## Screening crystals of space group R-3m for a target mean nearest-neighbour distance

Which of 9 crystals of space group R-3m has a mean nearest-neighbour distance of 2.07 Å, within 0.04 Å? We calculated the mean nearest-neighbour distance with PET-OMat-S in UPET, one candidate at a time. The candidates and their previously known mean atomic mass are as follows.

| candidate | mean atomic mass (u) |
|---|---|
| InPb | 161.01 |
| AlCoNi2 | 50.83 |
| GaAgO2 | 52.40 |
| Zr3Hf3N8 | 65.80 |
| Rb2Na2PCl | 47.22 |
| NaInSe2 | 73.94 |
| Li2TaCo3O8 | 35.69 |
| Cu2AgPt | 107.51 |
| Li3Fe3PdO8 | 28.18 |

Earlier results for crystals of space group R-3m show that those with a higher mean atomic mass mostly have a larger mean nearest-neighbour distance. This trend was used to guide the choice among the candidates.

1. The first candidate, Rb2Na2PCl, gives a mean nearest-neighbour distance of 2.97 Å.
2. As the result exceeds the target, we turned to a crystal with a lower mean atomic mass, namely Li3Fe3PdO8 (28.18 u), which yields 2.07 Å.

With the tolerance met, this crystal is identified as the one sought.